Locating the strain along [100] under uniaxial stress that yields the required minimum direct gap in B3PN2 (I-4m2)

The minimum direct gap of B3PN2 (I-4m2) is calculated at several values of strain along [100] under uniaxial stress with GLLB-SC in GPAW 26.7.0, until it reaches 2.13 eV to within 0.02 eV. These calculations start from structures that had already been relaxed with PBEsol. Runs can be carried out at 0, +1.5, +3 and +4.5 %, and nowhere in between.

The initial calculation, at +4.5 %, returns 1.99 eV.

With the first result too low at an end of the range, only one side of the settings was left to try. Setting +3 % came next and yielded 2.14 eV.

The run at +3 % gives 2.14 eV, which meets the target of 2.13 eV. This took two runs in all.